Finding the strain along [010] under uniaxial stress at which Si2CO6 (C2) reaches a target band gap

For Si2CO6 (C2), we look for the strain along [010] under uniaxial stress that brings the band gap to 6.220 eV, within 0.009 eV. The runs are done with LDA in ABINIT 10.8.3. Runs can only be done at -2.4, -1.2, 0, +1.2 and +2.4 %. Nothing in between is available.

We start at 0 % and obtain 6.312 eV. This is too high, and a single run does not show which way to go. A second run at -1.2 % gives 6.355 eV.

Joining the last two results by a straight line gives about +2.6 % for the target. At +2.4 %, the nearest setting, the result is 6.214 eV. This meets the tolerance, which ends the search after three runs.